Among 14 crystals of three elements, one with a minimum direct gap of 2.7 eV to within 0.1 eV was sought. Candidates were calculated one at a time with HSE06@PBE in GPAW. Prior to computing the properties, each structure was relaxed with PBE.

The mean atomic mass is already known for every candidate and is listed below.

| candidate | structure | mean atomic mass (u) |
|---|---|---|
| ZnCdTe2 | R3m | 108 |
| LiMgP | P-62m | 21 |
| Cd2HgS3 | P6_3mc | 87 |
| Li3AsTe4 | I-42m | 76 |
| HfSi5C6 | P3m1 | 33 |
| GaInO3 | Cm | 47 |
| Li8Te3O | Pm-3m | 38 |
| Pb3SeS2 | Imm2 | 127 |
| Hf2GeN4 | P2_1/m | 69 |
| Y2MgTe4 | P-6m2 | 102 |
| CaClF | P4/nmm | 32 |
| GeSnO4 | Cc | 43 |
| Na3BrO | Pm-3m | 33 |
| Mg3Zn5O8 | Amm2 | 33 |

Earlier results for crystals of three elements show that those with a higher mean atomic mass mostly have a smaller minimum direct gap. This trend guided the choice of candidates. The search opens with Na3BrO, whose minimum direct gap comes out at 3.4 eV. The value lies above the target. The search therefore moves to GaInO3, whose mean atomic mass of 47 u is higher, and obtains 2.6 eV. Hence this crystal is the one being looked for, and no further candidates need to be examined.